Calculations with VASP at the LDA level were carried out candidate by candidate to find which of 11 crystals that contain oxygen has an effective electron mass of 0.478 mₑ within 0.030 mₑ.

The following table collects the band gaps of the candidates, which are known from earlier calculations.

```json
[
  {"candidate": "Zr2TiGeO8", "structure": "Pmm2", "band gap (eV)": 2.0},
  {"candidate": "B3AsO6", "structure": "C2", "band gap (eV)": 4.6},
  {"candidate": "MgHfBi2O6", "structure": "R3", "band gap (eV)": 3.0},
  {"candidate": "Ba2TaBiO6", "structure": "Fm-3m", "band gap (eV)": 2.4},
  {"candidate": "LiHf2BiO6", "structure": "R3", "band gap (eV)": 3.0},
  {"candidate": "TaSn2BiO6", "structure": "I4/m", "band gap (eV)": 1.0},
  {"candidate": "HfGeSn2O8", "structure": "P-1", "band gap (eV)": 2.1},
  {"candidate": "SiGe3O8", "structure": "Immm", "band gap (eV)": 2.6},
  {"candidate": "YScAl2O6", "structure": "I-42m", "band gap (eV)": 2.9},
  {"candidate": "ZrTiO4", "structure": "Pmmn", "band gap (eV)": 2.2},
  {"candidate": "CsRb2TaO8", "structure": "I-42m", "band gap (eV)": 3.4}
]
```

Earlier results for crystals that contain oxygen show that those with a larger band gap mostly have a larger effective electron mass. This guides the choice among the candidates.

1. We began with CsRb2TaO8, whose effective electron mass comes out as 1.099 mₑ.
2. Being too high, this led us to a candidate with a smaller band gap, namely Zr2TiGeO8 (2.0 eV), for which the calculation gives 0.567 mₑ.
3. The value lies above the target, and the next candidate, TaSn2BiO6, has a smaller band gap of 1.0 eV. It yields 0.352 mₑ.

The search therefore concludes without finding a suitable crystal. According to the guiding rule and the values obtained so far, the band gap of the wanted crystal should lie between 1.0 eV and 2.0 eV, but every untried candidate lies outside this window. The nearest value, 0.567 mₑ, was found for Zr2TiGeO8.